Search among crystals of space group P4/mmm that contain tin for a specified elastic constant C11

Calculations with PBEsol in VASP 6.6.1 were performed for one candidate at a time, in order to identify among 9 crystals of space group P4/mmm that contain tin one whose elastic constant C11 is 104 GPa, within 8 GPa. Earlier calculations have provided the volume per atom for each candidate. These values are given below.

| candidate | volume per atom (Å³) |
|---|---|
| Sr2NbSnO6 | 13.38 |
| CdSnS2 | 21.58 |
| Ba2TaSnO6 | 14.51 |
| AuPdSn4 | 23.50 |
| ZnCdSn2O4 | 13.84 |
| BaSn2PbO6 | 13.84 |
| KLuSn2O6 | 12.89 |
| SrHf2SnO6 | 13.73 |
| CsSnI2Br | 43.98 |

For crystals of space group P4/mmm that contain tin, earlier results indicate that the elastic constant C11 is mostly lower where the volume per atom is larger. This was taken into account when the candidates were chosen.

The search was begun with CsSnI2Br, for which 46 GPa was obtained.

A crystal with a smaller volume per atom was needed after this low value, and AuPdSn4, at 23.50 Å³, was calculated, giving 99 GPa.

This crystal is thus the one that was looked for, and no further candidates were calculated.